The aim is to identify, from 12 crystals of space group Cmcm, a crystal whose volume per atom equals 13.191 Å³ with a tolerance of 0.600 Å³. Candidates are calculated one after another with r2SCAN in the unnamed plane-wave code. Each candidate is listed below together with its mean atomic mass, which is known beforehand.

```
candidate  mean atomic mass (u)
NaMgF3                    20.86
LaSi                      83.50
Co2Mo3Si3                 61.25
NiB                       34.75
ZrAl2O5                   28.15
YSi                       58.50
RbHO                      34.16
NiMo3B3                   54.14
ScSi                      36.52
HfTi2AlN                  63.04
TlPbI3                   158.46
AuSn                     157.84
```

Previous results for crystals of space group Cmcm reveal a positive correlation: those with a higher mean atomic mass mostly exhibit a larger volume per atom. This informs the order of evaluation. The first candidate, LaSi, gives a volume per atom of 25.890 Å³. As this exceeds the target, a crystal with a lower mean atomic mass is chosen next: NaMgF3, with 20.86 u, which gives 10.903 Å³. A straight line through the last two results places the target at a mean atomic mass of about 30.42 u. Of the remaining candidates, ZrAl2O5 (28.15 u) comes closest and gives 11.147 Å³. As this falls short of the target, a crystal with a higher mean atomic mass is chosen next: NiB, with 34.75 u, which gives 7.898 Å³. The result for NiB moved away from the target, contrary to the rule of thumb, indicating that the mean atomic mass alone does not determine the outcome. The search therefore continues. With the value too low, a higher mean atomic mass is sought, and Co2Mo3Si3 (61.25 u) is selected. It returns 12.870 Å³. The result agrees with 13.191 Å³ within the tolerance, so this crystal is the one sought.